**A target Young's modulus among crystals that contain titanium**

Question: which of 14 crystals that contain titanium has a Young's modulus of 109 GPa, within 20 GPa? The Young's modulus is calculated with LDA in SIESTA, one candidate at a time.

Earlier calculations already provide the volumes per atom of the candidates, shown here:

| candidate | volume per atom (Å³) |
|---|---|
| Ba2TiPbO6 (Fm-3m) | 13.8 |
| ZrTiN2 (P4/mmm) | 10.6 |
| HfTiS4 (P-3m1) | 19.0 |
| Sr2TiNbO6 (P4/mmm) | 12.2 |
| HfTiC2 (P4/mmm) | 11.0 |
| SrTiO3 (I4/mcm) | 11.5 |
| Sr2TiIrO6 (P4/mmm) | 11.7 |
| BaTiO3 (cubic perovskite) | 12.3 |
| TiVN2 (P-3m1) | 8.9 |
| ZrTiS4 (P-3m1) | 19.2 |
| Ba2TiSnO6 (Fm-3m) | 13.1 |
| TiGe (rock salt) | 16.5 |
| TiZn2 (cubic Laves) | 13.9 |
| TiBiO3 (cubic perovskite) | 11.9 |

Earlier results for crystals that contain titanium show that a larger volume per atom mostly goes with a lower Young's modulus, which guides the choice.

The first candidate, Sr2TiIrO6, gives 269 GPa. This is too high. The next candidate should have a larger volume per atom. TiGe, at 16.5 Å³, gives 95 GPa. The result meets the target of 109 GPa, which ends the search with this crystal.